# Locating a crystal with a given band gap among crystals of space group P3m1 that contain nitrogen

In this exercise, the band gap of 10 crystals of space group P3m1 that contain nitrogen is calculated one candidate at a time, using MS2 in GPAW, until one comes within 0.10 eV of 1.97 eV. The crystal structures had been relaxed with PBEsol before these calculations were carried out.

For every candidate, the mean atomic mass is already known and is given in the following table.

| candidate | mean atomic mass (u) |
|---|---|
| Cd2SiGeN4 | 47.70 |
| Ga3As2N | 62.17 |
| GaAlN2 | 31.18 |
| ScGaN2 | 35.67 |
| ScInN2 | 46.95 |
| GaBSbN | 54.08 |
| ScAlN2 | 24.99 |
| ScAl4InN6 | 29.31 |
| Al2GaN3 | 27.62 |
| YScAlN3 | 33.81 |

Previous work on crystals of space group P3m1 that contain nitrogen shows that a higher mean atomic mass mostly comes with a smaller band gap, which gives us a sensible order in which to try the candidates.

1. We start with GaAlN2. Its band gap is calculated to be 3.09 eV.
2. Since the value is too high, we try ScGaN2, whose mean atomic mass is higher at 35.67 u. The result is 2.29 eV.
3. Too high. A higher mean atomic mass should help, so ScInN2 is next, with a mean atomic mass of 46.95 u. It gives 1.48 eV.

After three runs, the search stops without a match. Judging by the results so far and the rule that guided the search, the crystal we want should have a mean atomic mass between 35.67 u and 46.95 u, but none of the untried candidates falls in that range. The closest result was that of ScGaN2, at 2.29 eV.